## Search over biaxial strain in the (11-20) plane for a wanted volume per atom of AlN (wurtzite)

Sought: the biaxial strain in the (11-20) plane at which AlN (wurtzite) has a volume per atom of 10.21 Å³, within 0.01 Å³. Calculations with revTPSS in VASP. Of all settings, only -2.25, -1.5, -0.75 and 0 % can be used for runs.

At 0 %: 10.51 Å³. The result is too high, and stretching a crystal usually gives it more volume. The search therefore continues with −0.75 %, giving 10.40 Å³.

By a straight line through the last two runs, the target lies at about −2.05 %. Run at −2.25 %, the nearest available: 10.21 Å³. That matches 10.21 Å³ within tolerance, and the search stops here, after three runs.